Finding the strain along [010] under uniaxial stress at which SnBi2Se2S (Imm2) reaches a chosen mean nearest-neighbour distance

For SnBi2Se2S (Imm2), the question is what strain along [010] under uniaxial stress gives a mean nearest-neighbour distance of 2.9746 Å, within 0.0010 Å. Runs at different settings were calculated in UPET with PET-OMat-S. No settings other than -0.5, 0, +0.5 and +1 % can be used in the calculations.

The search starts at 0 %, where the result is 2.9832 Å.

At this stage the value is too high. Since stretching a crystal usually moves its atoms apart, the search moved to −0.5 %, and the calculation there gave 2.9740 Å. Since this lies within the tolerance, no further runs are needed.